The aim here is to find the pressure at which Ge7Sn (Cm) has a lattice parameter a of 13.626 Å, give or take 0.007 Å, using calculations with PBE in GPAW 26.7.0. The choice is limited, as the calculations can be carried out only at 0, 0.5, 1 and 2 GPa.

Starting at 0 GPa, we obtain 13.776 Å. At this point the value is too high. It is well established that pressure usually shortens the lattice parameters, so 0.5 GPa is the sensible next step. It gives 13.737 Å. If the last two results are joined by a straight line, the target lies at about 1.92 GPa. The nearest setting available, 2 GPa, gives 13.627 Å. The result is within the tolerance, so the search finishes after three runs.